The target is a lattice parameter b of 6.4584 Å for PtSnSe2S2 (single layer), within 0.0100 Å. The setting to vary is share of Se replaced by Te. Each run uses PET-OMat-S in UPET 0.3.1. The settings at which a calculation may be performed are restricted to 0, 25, 50, 75 and 100 %.

The first run is at 100 %. It gives 6.6237 Å. The first run used a setting at one end of the range. Its result was too high. Only settings on one side remain. The next run uses 75 %. It gives 6.5685 Å.

Draw a straight line through the last two results. It meets the target near 25 %. The closest setting is 25 %, which gives 6.4643 Å. This is within the tolerance. The search ends here.